We determine, with PET-OMat-S in UPET, the biaxial strain in the (0001) plane at which K4ZnP2 (R-3m) attains a mean nearest-neighbour distance of 2.8645 Å to within 0.0010 Å. The accessible settings are restricted to 0, +1.5, +3 and +4.5 %.

A first calculation at 0 % yields 2.8515 Å.

The current value is too low, and stretching a crystal usually moves its atoms apart. The search therefore moves to +1.5 %, with 2.8582 Å.

From a straight line through the last two points, the target lies near +2.9 %. The run at +3 %, closest to it, yields 2.8652 Å.

This satisfies the tolerance, and the search is complete after three runs.